Controlling the band gap of AlInP2 (R3m) by thickness of a film with (11-20) faces

At what thickness of a film with (11-20) faces does the band gap of AlInP2 (R3m) reach 1.34 eV within 0.03 eV? Runs with rVV10 in VASP settle this. All structures were first relaxed with PBE and then used for these calculations. Calculations are available only at 4, 8.1, 12.1 and 16.2 Å, so the answer must be chosen from these settings.

A first calculation at 16.2 Å yields 1.26 eV.

The value from the first run, made at a limiting setting, falls below the target. The search therefore continues on the only side left, where 12.1 Å gives 1.34 eV. This agrees with the target of 1.34 eV within the tolerance, so the search ends after two runs.